At what biaxial strain in the (001) plane does the density of Si3GeC2 (I-4m2) come to 4.010 g/cm³, within 0.009 g/cm³? To answer this, we carried out PBEsol calculations with Quantum ESPRESSO 7.5. The setting can take only the values -4.5, -3, -1.5 and 0 %, and no other values were available for the calculations.

The search begins at 0 %, with a result of 3.826 g/cm³. Our value is too low. We know that stretching a crystal usually lowers its density, so the next setting to try is −1.5 %, and it yields 3.902 g/cm³. Fitting a straight line to the last two points gives an estimate of about −3.6 %. The next run is at the nearest available setting, −3 %, and gives 3.966 g/cm³. A straight line through the last two runs reaches the target at about −4.0 %. The nearest available setting is −4.5 %, which gives 4.009 g/cm³. This is within the tolerance, so the search is complete.